From a set of 10 crystals that contain iodine, a crystal with a bulk modulus of 17.85 GPa is sought, with a tolerance of 0.80 GPa. The bulk modulus is computed for one candidate at a time using PBE in VASP. For all candidates, the formation energy has already been calculated. The values are collected below.

```
candidate         structure  formation energy (eV/atom)
Tl2IBr               P4/mmm                      -0.809
K2IBr                P4/mmm                      -1.630
Rb2IBr               P4/mmm                      -1.665
CsSrI3     cubic perovskite                      -1.761
Cs2IBr               P4/mmm                      -1.729
LiGaAsI                 R3m                      -0.678
CsNaI2                P-3m1                      -1.467
CsPbI3     cubic perovskite                      -1.128
NaLaSbI              P4/mmm                      -1.177
Cs2LiLaI6             Fm-3m                      -1.615
```

In earlier results for crystals that contain iodine, those with a higher formation energy have mostly shown a higher bulk modulus. The search makes use of this relation when selecting candidates. The first candidate is CsPbI3, whose bulk modulus comes out as 14.81 GPa. As the result is too low, a candidate with a higher formation energy is taken next. For Tl2IBr (-0.809 eV/atom), the calculation gives 18.01 GPa. This is the crystal that was sought, and the search concludes here.